# Control of the lattice parameter c of AlB5N6 (R3) by the pressure

For AlB5N6 (R3), the pressure is sought at which the lattice parameter c comes to 12.95 Å within 0.01 Å. The runs use PBEsol in VASP 6.6.1. Calculations are available only at the following settings: 0, 2, 4 and 6 GPa.

The run at 0 GPa comes first and gives 12.97 Å. The value so far is too high. Since pressure usually shortens the lattice parameters, the next run uses 2 GPa, which gives 12.95 Å. The value falls inside the tolerance around the target, 12.95 Å, and the search ends.